Question for this entry: at which biaxial strain in the (001) plane does the in-plane stress of HfNiSi (half-Heusler) come to -3.82 GPa (within 0.70 GPa)? I answer it with SevenNet-0 runs in SevenNet. Runs are possible at -3, -1.5, +1.5 and +3 % and at no other setting.

Run 1 at +1.5 %: 3.29 GPa. The current value is too high, and more stretching needs more tensile stress. That points me to -1.5 %, which came out at -3.50 GPa. That matches -3.82 GPa within tolerance. Done.